### Search among crystals of space group I4mm that contain tellurium for a specified formation energy

A crystal with a formation energy of -0.16 eV/atom, within a tolerance of 0.02 eV/atom, is sought among 12 crystals of space group I4mm that contain tellurium. Calculations are performed one crystal at a time, with r2SCAN in VASP. The following values of volume per atom were taken from earlier calculations on the candidates.

| candidate | volume per atom (Å³) |
|---|---|
| Cs2TeICl5 | 35.56 |
| HgPb2Te2Se | 31.48 |
| ZnPb2Te2Se | 29.67 |
| Ge4PbTe2Se3 | 26.57 |
| Pb5Te2SeS2 | 31.22 |
| CuGe4Te2Se3 | 23.23 |
| SnPb4Te2S3 | 29.61 |
| CdPb2Te2Se | 30.91 |
| Ni6SbTe2 | 15.15 |
| Ge4SnTe2S3 | 25.41 |
| Cd4SnTe2S3 | 24.75 |
| Sn4PbTe3S2 | 30.55 |

The choice of candidates is guided by earlier results for crystals of space group I4mm that contain tellurium, in which a larger volume per atom mostly goes with a lower formation energy.

Ge4SnTe2S3 was calculated first and yielded -0.06 eV/atom.

To bring the value down, the search moved to a larger volume per atom: Ge4PbTe2Se3, with 26.57 Å³, gave -0.17 eV/atom.

The result lies within the tolerance, and the crystal is taken as the one that was looked for.